Among 11 crystals that contain oxygen, we look for a minimum direct gap of 1.4 eV within 0.2 eV, computing each candidate with RPBE in Quantum ESPRESSO. A relaxation with LDA precedes these calculations and fixes the structures.

We start from the mean atomic mass, which is known for all candidates:

```
candidate          mean atomic mass (u)
Ba2ZrTiO6 (Amm2)                     51
Ba2HfTiO6 (Amm2)                     60
MgSiO3 (Pbcn)                        20
HfTiO4 (I-4m2)                       48
Ba2TiPbO6 (Amm2)                     63
ScGaIn2O6 (R3)                       44
MgSiO3 (Pnma)                        20
MgSiO3 (C2/c)                        20
ZrTi3O8 (C2/m)                       30
Ba2TiSnO6 (Amm2)                     54
La2TiRuO6 (Fm-3m)                    52
```

Among crystals that contain oxygen, a higher mean atomic mass has mostly gone together with a smaller minimum direct gap in earlier results, and the search makes use of this.

For MgSiO3 (C2/c), the first candidate, we obtain a minimum direct gap of 5.3 eV.

Since the result is too high, we go to a higher mean atomic mass: Ba2HfTiO6, at 60 u, gives 3.0 eV.

To lower the result, we pick Ba2TiPbO6, whose mean atomic mass is higher at 63 u. The calculation gives 1.4 eV.

The result lies within the tolerance. We take this crystal as the answer and end the search.